**Finding a target density among crystals of space group P6/mmm**

The target is a density of 5.90 g/cm³, with a tolerance of 0.20 g/cm³. The candidates are 9 crystals of space group P6/mmm. The density comes from r2SCAN calculations in the unnamed code, one crystal at a time.

The mean atomic mass is available for all candidates before the search. The list follows.

| candidate | mean atomic mass (u) |
|---|---|
| SrZn3Cu2 | 68.5 |
| CaPd5 | 95.4 |
| LaHg2 | 180.0 |
| LaAl2 | 64.3 |
| TbYGa4 | 87.8 |
| HfNbB4 | 52.4 |
| LaRu2 | 113.7 |
| MgCu2 | 50.5 |
| LiHgSi12 | 38.9 |

Within crystals of space group P6/mmm, the density is mostly higher where the mean atomic mass is higher. Earlier results show this trend. It guides which candidate comes next. The first run is for TbYGa4. Its density is 6.97 g/cm³. Too high. SrZn3Cu2 is chosen next for its lower mean atomic mass of 68.5 u. The result is 6.61 g/cm³. This is too high. A crystal with a lower mean atomic mass is next: MgCu2, with 50.5 u. It gives 5.97 g/cm³. This crystal is the match. The search took three runs.